### Finding the pressure that gives RuO4 (C2/c) the wanted minimum direct gap

So, for RuO4 (C2/c), we're looking for the pressure where the minimum direct gap comes out at 3.505 eV, within 0.010 eV. Each run is an HSE06@PBE calculation in GPAW. Before any of these calculations, the crystal structures had been relaxed with r2SCAN+D3(BJ), which is another method. The runs available to us cover 0, 2, 4 and 6 GPa, and nothing in between.

Starting with 0 GPa, the result is 3.773 eV. Look at where we started: an end of the range, and the value was already too high. Only one direction is left, so we go to 4 GPa, which gives 3.568 eV.

Drawing a straight line through these two points, the target falls at roughly 5.2 GPa. We go to 6 GPa, the closest setting we can use, and get 3.498 eV. Here the result is inside the tolerance, and the search is done after three runs.